To find which of 11 films with (100) faces that contain nitrogen has an electron affinity of 2.4 eV within 0.1 eV, candidates are calculated singly with HSE06@PBE in GPAW. Geometries were taken from a prior relaxation with PBE. Earlier calculations provide the band gap of all candidates. They are listed here.

| candidate | crystal structure | film | band gap (eV) |
|---|---|---|---|
| SiGeN2O(100) | P2_1 | 19.3 Å | 4.3 |
| Ga2InN3(100) | Cmc2_1 | 10.0 Å | 2.1 |
| GaIn2N3(100) | Cmc2_1 | 10.4 Å | 1.3 |
| Al3As2N(100) | I-4m2 | 9.4 Å | 1.2 |
| Al2GaP2N(100) | I-4m2 | 7.3 Å | 1.7 |
| YAl3N4(100) | C2/m | 19.8 Å | 2.2 |
| MgSiN2(100) | Pna2_1 | 8.0 Å | 3.4 |
| Si2CN4(100) | Aea2 | 8.3 Å | 5.0 |
| Al2Ga3SbN6(100) | – | 10 Å, Sb at the surface | 3.3 |
| LiSiNO(100) | Pca2_1 | 13.1 Å | 5.1 |
| AlInSbN3(100) | – | 10 Å, Sb at the surface | 2.7 |

The choice among films with (100) faces that contain nitrogen is guided by earlier results. Within films with (100) faces that contain nitrogen, a larger band gap mostly comes with a smaller electron affinity.

1. First, LiSiNO(100) is calculated: 1.9 eV.
2. This is too low, so a crystal with a smaller band gap is next: SiGeN2O(100), at 4.3 eV. It gives 3.5 eV.
3. A straight line through the last two results puts the target at a band gap of about 4.8 eV. Si2CN4(100) comes nearest among those left, at 5.0 eV, and gives 2.4 eV.

This is the crystal that was looked for, and the search ends.